We have 8 crystals of space group P3m1 and want the one whose Debye temperature is 258.10 K, give or take 20.00 K. Each candidate is calculated separately with PBEsol in the unnamed code.

Here are the volumes per atom of the candidates, taken from calculations done before:

```
candidate   volume per atom (Å³)
TaWN                      12.637
ZrTaNb2N4                 10.722
Nb3VCN3                   10.264
MgZn5Se2S4                20.787
Mg6Se5S                   25.524
AlGa5N6                   11.223
Ta3NbC2                   13.664
Zn6Se5S                   21.832
```

For crystals of space group P3m1, previous results suggest that the volume per atom and the Debye temperature tend to move in opposite directions. So a candidate with a larger volume per atom is likely to have a lower Debye temperature.

For MgZn5Se2S4, the first one tried, the Debye temperature is 309.63 K.

To bring the value down, the next candidate needs a larger volume per atom. That is Zn6Se5S, with 21.832 Å³, which gives 281.25 K.

The result is above the target, so I moved to a crystal with a larger volume per atom, namely Mg6Se5S (25.524 Å³). That gives 249.51 K.

So this crystal is the one, found after three runs.